## The pressure at which HfTaNb2C4 (Cmmm) reaches a target lattice parameter b

The question here is which pressure gives HfTaNb2C4 (Cmmm) a lattice parameter b of 9.0099 Å, within 0.0020 Å. We calculate the lattice parameter b with MACE-MPA-0, using MACE. For this question, the available settings are 0, 1.5, 3 and 4.5 GPa, and we cannot compute any values in between.

We begin with a run at 0 GPa, which gives 9.0509 Å. The current value is too high, and pressure usually shortens the lattice parameters. The next setting is therefore 1.5 GPa. It returns 9.0370 Å.

The last two runs suggest, by a straight line, that the target lies at about 4.4 GPa. We therefore run at 4.5 GPa, the closest available choice, and get 9.0101 Å. The result falls within the tolerance, so no further run is needed.